# Search among crystals that contain gallium for a target band gap

The aim of this search is a band gap of 1.3 eV within 0.1 eV among 13 crystals that contain gallium. The band gap of each candidate was calculated individually with SCAN in VASP 6.6.1. Before these calculations, I relaxed all structures with PBEsol.

I used the already known mean atomic masses of the candidates, collected in the following table.

```
candidate           mean atomic mass (u)
GaIn2Sb3 (P3m1)                   110.77
ScGa2In3N6 (Cm)                    51.08
AlGaPN (Pmn2_1)                    35.42
Cr3GaN (Pm-3m)                     47.94
GaAgO2 (P6_3/mmc)                  52.40
Sc2AlGaN4 (P4/mmm)                 30.33
GaInAs2 (R3m)                      83.60
Al4GaSb3P2 (R3m)                   60.49
Sc3Ga2N5 (R-3m)                    34.43
ScAlGa2N4 (P-42m)                  33.43
MgGa2Se2S2 (C2)                    55.12
GaIn3N4 (R-3m)                     58.78
Al3Ga2BN6 (P31m)                   26.27
```

For crystals that contain gallium, earlier calculations show that the band gap mostly falls as the mean atomic mass rises: a higher mean atomic mass usually comes with a smaller band gap. This guided my choice.

1. Starting with ScAlGa2N4, I obtain 3.0 eV.
2. To bring the result down, I turned to Al4GaSb3P2, which has a higher mean atomic mass of 60.49 u. Its result is 0.5 eV.
3. A linear estimate from the last two points gives a mean atomic mass of about 51.83 u, so I chose GaAgO2, whose mean atomic mass of 52.40 u is the nearest among the remaining candidates. This gives 1.1 eV.
4. A straight line through the last two results puts the target at a mean atomic mass of about 49.70 u. Of the remaining candidates, ScGa2In3N6 comes nearest (51.08 u), and it gives 1.1 eV.
5. Since the result falls short of the target, the next candidate has a lower mean atomic mass. I took Cr3GaN (47.94 u) and obtained 0.0 eV.
6. Against the rule of thumb, Cr3GaN moved the result away from the target. The mean atomic mass evidently does not determine the outcome alone, and the search continued. To raise the result, I turned to Sc3Ga2N5, which has a lower mean atomic mass of 34.43 u. Its result is 1.3 eV.

That is within the tolerance of the target, and I stopped the search at this crystal.